### Reaching a target density for Nb5P6 (P6_3/mcm) by adjusting the biaxial strain in the (0001) plane

We want the density of Nb5P6 (P6_3/mcm) to equal 6.01 g/cm³, within 0.01 g/cm³. The setting we vary is the biaxial strain in the (0001) plane. Each run is a PBEsol calculation in Quantum ESPRESSO. Only the following settings can be chosen for a run: -1.5, -0.75, 0, +0.75 and +1.5 %.

At -0.75 %, the first calculation yields 6.04 g/cm³. The current value is too high. Here the physics helps, since stretching a crystal usually lowers its density. The next setting is therefore +0.75 %. It gives 5.94 g/cm³.

The last two runs define a straight line. That line hits the target near -0.30 %. We run at 0 %, the nearest setting, and obtain 5.99 g/cm³. The search ends without a match. The target is 6.01 g/cm³. It lies between the results for -0.75 % and 0 %, which are neighbouring settings. Neither result is within the tolerance. 0 % comes closest, with 5.99 g/cm³. By linear interpolation, the target would be reached at about -0.30 %.